Calculations with r2SCAN in the unnamed plane-wave code show at which biaxial strain in the (111) plane the minimum optical phonon frequency of HgSe (zinc blende) comes to 118.6 cm⁻¹, within 0.8 cm⁻¹. The available settings are -2.4, -1.2, +1.2 and +2.4 %. No others can be used.

We start at +2.4 %. The result is 105.0 cm⁻¹. The search started from an extreme setting. That run gave a value that was too low. All remaining settings therefore lie on one side. The next choice was -1.2 %, which gave 118.8 cm⁻¹. The result lies within the tolerance. No further runs are needed. Between the runs, the value should equal 118.6 cm⁻¹ at about -1.15 %.